The task is to locate the pressure at which Y3CF5 (P-62m) reaches a minimum direct gap of 1.13 eV, with a tolerance of 0.01 eV. Calculations were done with RPBE in Quantum ESPRESSO 7.5. Before these calculations, all structures were relaxed using r2SCAN. Only the following settings can be checked: 0, 2, 4 and 6 GPa.

The first run, at 0 GPa, gives 1.40 eV. Too high at the extreme setting means every candidate left lies on one side of it. The next run uses 2 GPa and returns 1.30 eV. The next setting comes from a straight line through the last two runs, which hits the target at roughly 5.4 GPa. Nearest available is 6 GPa, with 1.12 eV. That meets the target: at 6 GPa, the result is 1.12 eV, after three runs in total.